## Finding the strain along [001] under uniaxial stress that gives BeBrCl (Ima2) the volume per atom we want

The question here is simple: which strain along [001] under uniaxial stress gives BeBrCl (Ima2) a volume per atom of 24.32 Å³, to within 0.02 Å³? We answer it step by step with r2SCAN+D3(BJ) calculations in GPAW. Only the following settings are available for the runs: -2, -1, 0, +1 and +2 %.

We begin at 0 %, which gives 24.10 Å³. So far the value is too low. Since stretching a crystal usually gives it more volume, the next setting to try is +1 %, which gives 24.20 Å³. A linear estimate from the last two runs points to about +2.2 %. The nearest setting we can use is +2 %, and it gives 24.31 Å³. That falls within the tolerance, and the search is complete.

The table below lists every run described above, in the order in which they were carried out.

```
strain (%),volume per atom (Å³)
0,24.10
1,24.20
2,24.31
```